Progress on finding the biaxial strain in the (100) plane that gives SiGeO4 (P2_1) the wanted density

The question for this part of the work was at what biaxial strain in the (100) plane the density of SiGeO4 (P2_1) comes to 3.12 g/cm³, within 0.01 g/cm³. We answered it with PBE calculations in CP2K. The calculations could only be carried out at -3, -2, -1 and 0 %, so the answer has to be read from these settings.

A first run at 0 % yielded 3.00 g/cm³.

Since stretching a crystal usually lowers its density, and the value found so far was too low, the search shifted to -2 %, where the result was 3.12 g/cm³. That is close enough to the target of 3.12 g/cm³, and no further runs were needed.